For IrRuSiGe (P4mm), the strain normal to the plane depends on the biaxial strain in the (001) plane. Runs with PBEsol in the unnamed plane-wave code find the biaxial strain in the (001) plane that gives 1.0 %, within 0.1 %. Only the settings -1, -0.5, +0.5 and +1 % can be computed.

First run at -0.5 %. Result: 0.5 %. Result so far: too low. From physics, a crystal that is stretched in a plane usually gets thinner across it. The search therefore continues with -1 %, which gives 1.1 %. This is within the tolerance. The search ends. An interpolation between runs gives about -0.917 % for exactly 1.0 %.